## Finding the biaxial strain in the (11-20) plane that gives Ru6WMo (P-6m2) a chosen volume per atom

The question is which biaxial strain in the (11-20) plane brings the volume per atom of Ru6WMo (P-6m2) to 14.37 Å³, within 0.05 Å³. Calculations with MACE-MPA-0 in MACE answer it. The set of possible settings is limited to -4.5, -3, -1.5 and 0 %.

The search starts at 0 %. The result is 14.48 Å³. So far the result is too high. Since stretching a crystal usually gives it more volume, the next setting is -1.5 %. It gave 14.22 Å³. The search finds no suitable setting. -1.5 % and 0 % are adjacent, and 14.37 Å³ lies between their results. Both miss the tolerance. The best of the two is 0 %, at 14.48 Å³. A linear estimate places the target at about -0.6 %.